The strain along [100] under uniaxial stress at which CaTiO3 (I4/mcm) attains a chosen volume per atom

For CaTiO3 (I4/mcm), we searched for the strain along [100] under uniaxial stress that brings the volume per atom to 11.237 Å³, allowing a deviation of 0.009 Å³, using PET-MAD-S 1.6 as implemented in UPET. Runs are available at 0, +0.75, +1.5 and +2.25 % and at no other settings.

The first run, at +0.75 %, gives 11.217 Å³. The value so far is too low. Since stretching a crystal usually gives it more volume, the next run moved to +2.25 %, which gave 11.306 Å³. Between +0.75 % and +2.25 % the result passes the target. A run at +1.5 %, within that range, gives 11.261 Å³. Between +0.75 % and +1.5 %, two neighbouring settings, the result passes through 11.237 Å³, yet neither run is within the tolerance. We therefore report +0.75 % as the closest, at 11.217 Å³, and note that linear interpolation gives about +1.09 %.